Using WC in Elk, we search for the biaxial strain in the (001) plane at which the minimum direct gap of HfO2 (P4_2/nmc) equals 4.599 eV to within 0.010 eV. The starting point for these calculations was a set of structures already relaxed with PBEsol. The only settings at which we can run the calculation are 0, +0.5, +1 and +1.5 %.

We begin at 0 %, where the calculation yields 4.663 eV.

The first run was made at one end of the range of settings, and its value came out too high. Only settings on one side of it are left to try, so we turn next to +0.5 %, which gives 4.605 eV. That falls within the tolerance, so no further runs are needed, and the search is complete after two runs.